Question: at what share of Nb replaced by Ti does the mean nearest-neighbour distance of TaNb3O8 (Pmmm) reach 2.0165 Å, within 0.0010 Å? I answered this with MACE-MPA-0 calculations in MACE. Only 0, 33.3, 66.7 and 100 % can be run, and nothing in between.

The initial calculation at 100 % gives 1.9937 Å. Result of the first run is too low, and it was taken at the outermost setting. The search therefore continues on the only side left, with 66.7 %, giving 2.0038 Å. Fitting a line through the last two results puts the target near 25 %. I ran the nearest setting, 33.3 %: 2.0166 Å. That is within the tolerance of the target, so the search stops here after three runs.